I wanted to find the strain along [010] under uniaxial stress at which the maximum zone-centre phonon frequency without LO shift of NiAs2 (Pnnm) reaches 288 cm⁻¹, within 1 cm⁻¹, using PBEsol calculations in VASP 6.6.1. I can only run calculations at the following settings: 0, +1.2, +2.4 and +3.6 %.

The first run, at +2.4 %, gave 279 cm⁻¹.

The value is below the target. To find the direction, I tried +1.2 %, which gave 288 cm⁻¹.

The result lies within the tolerance of the target, so no further runs are needed.